A crystal with an effective electron mass of 0.7 mₑ, within 0.1 mₑ, was sought among 11 crystals that contain lead. The effective electron mass was calculated for one candidate after another with PBEsol in SIESTA.

The table below gives the minimum direct gap for each candidate, as obtained in earlier calculations.

| candidate | structure | minimum direct gap (eV) |
|---|---|---|
| CdPbSe2 | R-3m | 0.77 |
| Ba2ZrPbO6 | I4/m | 2.03 |
| Zr2ZnPbS6 | Pmm2 | 1.62 |
| Ca2HfPbO6 | P4/mmm | 1.23 |
| CsPbI3 | cubic perovskite | 1.19 |
| SiPbF6 | R-3 | 5.66 |
| Si2Ge3PbN8 | C2 | 1.48 |
| Nb2SnPb3O9 | Cm | 1.32 |
| BaSn2PbO6 | Pmm2 | 1.19 |
| Ba3Hf2PbO9 | P4/mmm | 0.98 |
| BaZr2PbO6 | Amm2 | 3.70 |

The candidates were chosen with the help of earlier results for crystals that contain lead, in which a larger minimum direct gap mostly goes together with a larger effective electron mass.

A value of 0.4 mₑ was obtained for Ba2ZrPbO6, the first candidate. Too low, so the search moved to a larger minimum direct gap, choosing BaZr2PbO6 at 3.70 eV. It gave 0.6 mₑ. The target of 0.7 mₑ is met within the tolerance, so this crystal is the one that was sought.